# The band gap of sheets that contain iodine and the search for a target value

Goal: a band gap of 2.285 eV ± 0.100 eV among 12 sheets that contain iodine. Candidates are calculated one by one (PBE+D3(BJ), the unnamed code).

Known mean nearest-neighbour distances of the candidates, from earlier calculations:

```
candidate          form  mean nearest-neighbour distance (Å)
Hg2AsI         2 layers                                 2.69
CaPb3I8    single layer                                 3.18
CaCdI4     single layer                                 3.04
CrI3           2 layers                                 2.71
BiSbS2I2   single layer                                 2.76
NbI2O          2 layers                                 2.34
AlPd5I2    single layer                                 2.70
MoPI           3 layers                                 2.55
MgCdI4         2 layers                                 2.94
SrIF       single layer                                 2.81
LaBiI2O2       3 layers                                 2.72
PbI2           2 layers                                 3.24
```

Among sheets that contain iodine, a larger mean nearest-neighbour distance has mostly gone with a larger band gap in earlier results, and the choice follows this.

1. First: AlPd5I2, giving 0.000 eV.
2. The result is too low. CaPb3I8, with the larger mean nearest-neighbour distance of 3.18 Å, follows and gives 2.797 eV.
3. By a straight line through the last two results, the target lies at a mean nearest-neighbour distance of about 3.09 Å, so CaCdI4 (3.04 Å) is next: 2.458 eV.
4. A straight line through the last two results puts the target at a mean nearest-neighbour distance of about 2.97 Å. Nearest among those left is MgCdI4 (2.94 Å), which gives 2.296 eV.

So this crystal is the one sought.